The band gap of crystals that contain indium: looking for a match

Using r2SCAN in GPAW, we calculate the band gap of 12 crystals that contain indium, one at a time, until we find one at 0.580 eV within 0.060 eV.

For every candidate, the mean atomic mass is known in advance and listed below.

```
candidate             mean atomic mass (u)
Y3Sc2In3N8 (Cm)                       50.8
In5As2P3 (Cm)                         81.7
In3Tl5Te4 (P3m1)                     156.4
La2In8Rh (P4/mmm)                    118.1
InNiAgAu (F-43m)                     119.6
ScInCu (P6_3/mmc)                     74.4
Ga3InSb4 (P-43m)                     101.4
InTlSeS (R3m)                        107.6
AlGa3In2As6 (P3m1)                    76.3
Y2Sc4Al3InN10 (C2/m)                  34.7
InCuPdBi (P3m1)                      123.4
ZnIn4CdSe8 (C2)                       90.6
```

When choosing among crystals that contain indium, it helps that a higher mean atomic mass has mostly gone with a smaller band gap in earlier results for such crystals. We let this guide the search. Starting with Y2Sc4Al3InN10, we find a band gap of 1.427 eV. That is too high, so next we take a crystal with a higher mean atomic mass: In5As2P3, whose mean atomic mass is 81.7 u. It gives 0.593 eV. This is the crystal that meets the target, found after two runs.